**Selecting from crystals that contain zirconium by formation energy**

Exercise: search 13 crystals that contain zirconium for a formation energy of −0.78 eV/atom. The tolerance is 0.07 eV/atom. We calculate one candidate at a time with PET-OMat-S in UPET.

The table lists the mean nearest-neighbour distance of each candidate. These values come from earlier calculations.

```
candidate           mean nearest-neighbour distance (Å)
ZrNbCu2 (Amm2)                                   2.6221
Zr2HfTiN4 (P4/mmm)                               2.2557
ScZr2N3 (Immm)                                   2.2740
LiZrTa (P6_3/mmc)                                2.7519
ZrWSe5 (I4mm)                                    2.4250
ZrHfTi2Si6Ge2 (C2)                               2.6228
ZrSnSe2S2 (Cmm2)                                 2.5736
ZrCo2Si2 (I4/mmm)                                2.3735
ZrTi7Si8 (Amm2)                                  2.6062
Zr3Hf3AlSn (R3)                                  2.8392
Zr10Al7 (P-31m)                                  2.8439
LiZrCuS3 (Cmcm)                                  2.4113
Zr3C2N (P6_322)                                  2.3344
```

Earlier results give us a guide for crystals that contain zirconium. The mean nearest-neighbour distance and the formation energy mostly rise together in them. So a larger mean nearest-neighbour distance points to a higher formation energy.

The search begins with ZrHfTi2Si6Ge2, which gives −0.47 eV/atom. We are above the target. We therefore move to a smaller mean nearest-neighbour distance. The candidate ZrTi7Si8 has 2.6062 Å and gives −0.54 eV/atom. Too high. Next comes ZrSnSe2S2, with a smaller mean nearest-neighbour distance of 2.5736 Å. It yields −0.75 eV/atom. This lies within the tolerance. The search therefore stops at this crystal.